The aim is to find which of 11 crystals that contain cadmium has a refractive index of 2.79 to within 0.02. Candidates are taken one at a time and calculated with r2SCAN in the unnamed plane-wave code.

The table below gives the band gap for each candidate, taken from earlier calculations.

| candidate | band gap (eV) |
|---|---|
| CsCdBr3 (P6_3/mmc) | 3.59 |
| GaCd2AgS4 (I-42m) | 1.45 |
| CdGeO3 (R-3) | 2.31 |
| CdS (zinc blende) | 1.54 |
| Zn2CdTe3 (P3m1) | 1.34 |
| Li2CdSnS4 (Pmn2_1) | 2.47 |
| ZnCd3S4 (P-43m) | 1.74 |
| Zn2CdSe2S (P3m1) | 1.68 |
| Y2CdS4 (spinel) | 1.58 |
| Zn2CdC3N6 (C2/m) | 2.64 |
| Mg2Zn2CdSe5 (Imm2) | 2.00 |

In crystals that contain cadmium, as earlier results show, the refractive index mostly decreases as the band gap becomes larger. This served as our guide in the search.

For ZnCd3S4, the first candidate, the calculated refractive index is 2.35. The last result falls short, so we go to Zn2CdTe3, where the band gap is smaller (1.34 eV). The calculation gives 2.79. This crystal is the one the search was after. Finding it took two runs in total.